The aim is to find, among 10 cadmium-doped crystals, one with a change in volume per atom of 0.641 % to within 0.070 %. Candidates are calculated one after another using PBE in the unnamed plane-wave code. The following table lists the distance to the site's neighbours of each candidate, known from earlier calculations.

| candidate | crystal structure | defect | mean distance to neighbours (Å) |
|---|---|---|---|
| ZnTe | zinc blende | Cd-doped, cell of 32 atoms | 2.8262 |
| InSb | Cmcm | Cd-doped, cell of 24 atoms | 3.1578 |
| TlBiTe2 | R-3m | Cd-doped, cell of 28 atoms | 3.2868 |
| Li7Pb2 | Cmmm | Cd-doped, cell of 36 atoms | 3.0844 |
| MgIn3 | I4/mmm | Cd-doped, cell of 36 atoms | 3.2664 |
| NaLuS2 | R-3m | Cd-doped, cell of 28 atoms | 2.9033 |
| GaBO3 | R-3c | Cd-doped, cell of 40 atoms | 2.0484 |
| Al10WMo | P312 | Cd-doped, cell of 48 atoms | 2.8427 |
| AlGa2In2As5 | R3m | Cd-doped, cell of 40 atoms | 2.6396 |
| In3SbAs2 | Pm | Cd-doped, cell of 24 atoms | 2.7083 |

Previous results show a trend within cadmium-doped crystals: a larger distance to the site's neighbours mostly goes with a smaller change in volume per atom. The search uses this to choose.

1. For the first candidate, Cd-doped ZnTe, the change in volume per atom comes out as 1.318 %.
2. The value is above the target. Moving to a larger distance to the site's neighbours, the search turns to Cd-doped Al10WMo (2.8427 Å), which gives 0.879 %.
3. This is too high, so a crystal with a larger distance to the site's neighbours comes next: Cd-doped NaLuS2, whose distance to the site's neighbours is 2.9033 Å. It gives 0.360 %.

The search ended without a match. Based on the results gathered and the rule that guided the search, the wanted crystal was expected to have a distance to the site's neighbours between 2.8427 Å and 2.9033 Å, yet none of the untried candidates fell within that range. The closest result was that of Cd-doped Al10WMo, at 0.879 %.